We want to find the share of Mg replaced by Zn at which Mg3Si2GeP6 (P31m) has a volume per atom of 20.1 Å³, within 0.1 Å³. To find it, we use calculations with r2SCAN, carried out in VASP 6.6.1. Calculations are available only at the following settings: 0, 33.3, 66.7 and 100 %.

A first run at 100 % yields 19.4 Å³.

Since the first run already sat at one end of the range of settings and its value was too low, the remaining candidates all lie on one side of it. Of these, 33.3 % comes next, and it gives 20.9 Å³.

A straight line through the last two runs reaches the target at about 69 %. The nearest available setting is 66.7 %, which gives 20.1 Å³.

That is close enough to 20.1 Å³, and the search stops after three runs.